The aim is to find the biaxial strain in the (0001) plane at which LaTi2BiO6 (R32) has a mean nearest-neighbour distance of 2.086 Å, to within 0.001 Å. Calculations were carried out with r2SCAN in VASP 6.6.1. The setting may take the values -0.8, 0, +0.8 and +1.6 % and no others.

The search begins at 0 %, where the result is 2.092 Å.
The result up to this point is too high. Given that stretching a crystal usually moves its atoms apart, the setting −0.8 % is taken next, and it gives 2.087 Å.
This result is close enough to the target, within the stated tolerance, and the search ends at this point.